At which biaxial strain in the (001) plane does the mean nearest-neighbour distance of In4SbAs2P (Pm) reach 2.6115 Å, within 0.0010 Å? This is answered by calculations with PBEsol in VASP. Calculations are available only at the following settings: -1.5, -0.75, 0, +0.75 and +1.5 %.

We begin at 0 %, which yields 2.6212 Å. Result so far: too high. Physical basis for the next step: stretching a crystal usually moves its atoms apart. Next setting: -0.75 %, giving 2.6142 Å.

The last step went in the right direction but not far enough. The next run is at -1.5 %, further on, and gives 2.6068 Å. The target of 2.6115 Å falls between the results of two adjacent settings, -1.5 % and -0.75 %. Both miss the tolerance. The nearer result belongs to -0.75 % and is 2.6142 Å. On a straight line between the two results, the target is reached at about -1.02 %.

The table that follows summarizes every run above, ordered as performed.

```
strain (%)  mean nearest-neighbour distance (Å)
0                                        2.6212
-0.75                                    2.6142
-1.5                                     2.6068
```